# Progress on matching a set work function among films with (010) faces that contain germanium

The question for this part of the work was which of 14 films with (010) faces that contain germanium reaches a work function of 4.65 eV, within 0.07 eV. We answered it with PBE calculations in GPAW, one candidate after another.

The mean nearest-neighbour distance of each candidate is known from earlier calculations and is listed in the table below.

| candidate | crystal structure | film | mean nearest-neighbour distance (Å) |
|---|---|---|---|
| TiGe2(010) | Fddd | 13.0 Å | 2.63 |
| W2Si3Ge(010) | Amm2 | 6.9 Å | 2.55 |
| Si6GeC(010) | Cm | 9.3 Å | 2.13 |
| W2SiGe3(010) | Amm2 | 7.0 Å | 2.57 |
| Ca2GeSn(010) | Amm2 | 4.7 Å | 2.83 |
| WSiGe(010) | Cmmm | 4.0 Å | 2.57 |
| Pt2SiGe(010) | P2_1/m | 5.5 Å | 2.43 |
| Si2Ge2SnC(010) | Imm2 | 7.8 Å | 2.24 |
| PtIrSiGe(010) | P2_1/m | 5.5 Å | 2.40 |
| Ga9Ge2Sn(010) | – | 8 Å, Ge at the surface | 2.63 |
| NiPtSiGe(010) | P2_1/m | 7.2 Å | 2.33 |
| MoSiGe(010) | Cmmm | 8.1 Å | 2.56 |
| NiPdGe2(010) | Pmn2_1 | 11.3 Å | 2.44 |
| ScGe(010) | Cmcm | 5.1 Å | 2.77 |

Earlier results for films with (010) faces that contain germanium show that those with a larger mean nearest-neighbour distance mostly have a smaller work function, and this was used to guide the choice of candidates. The first candidate was WSiGe(010), whose work function came out as 4.46 eV. That was lower than wanted, so the search continued with W2Si3Ge(010), which has a smaller mean nearest-neighbour distance at 2.55 Å. Its result was 4.36 eV. The calculation for W2Si3Ge(010) did not follow the rule of thumb and led away from the target, so the mean nearest-neighbour distance cannot be the whole story. We pressed on with the remaining candidates. Since the value lay below the target, the next candidate was NiPdGe2(010), which has a smaller mean nearest-neighbour distance of 2.44 Å, and its calculation returned 4.56 eV. The last two results, joined by a straight line, suggest a mean nearest-neighbour distance of about 2.39 Å. The nearest remaining candidate is PtIrSiGe(010) (2.40 Å), for which we found 4.70 eV. This is the crystal that was sought, so the search ended here after four runs.